**Which of the crystals that contain gallium has the wanted maximum zone-centre phonon frequency without LO shift**

Among 13 crystals that contain gallium, the question is which has a maximum zone-centre phonon frequency without LO shift of 687.7 cm⁻¹, within 10.0 cm⁻¹. To answer it, candidates are calculated in turn with PET-MAD-S 1.6 in UPET.

Earlier calculations give the bulk modulus for every candidate, as listed below.

```
candidate	structure	bulk modulus (GPa)
AlGaHgSe4	I-4	36.9
AlGa4InP6	P3m1	76.8
GaCuS2	P3m1	75.3
Al5Ga3As4N4	Cm	90.1
SrZn2Ga2	Imm2	55.7
GaIn2As2P	P3m1	60.5
AlGa2InSb4	R3m	46.8
KMg2GaS4	I-42m	42.0
Ga5SbAsP3	R3m	67.9
GaIn6As5N2	R3m	69.0
GaBP2	P-4m2	117.5
Al4Ga2Sb5As	Cm	52.6
Al3Ga3P2N4	Cm	147.6
```

Within crystals that contain gallium, the maximum zone-centre phonon frequency without LO shift has mostly been higher where the bulk modulus is higher, according to earlier results. This rule, limited to crystals that contain gallium, steers the choice of candidates.

For Ga5SbAsP3, the first candidate, the calculated maximum zone-centre phonon frequency without LO shift is 372.4 cm⁻¹.

The result falls short, and the next choice is GaBP2, whose bulk modulus of 117.5 GPa is higher. It yields 687.4 cm⁻¹.

This crystal meets the target of 687.7 cm⁻¹, and the search stops after two runs.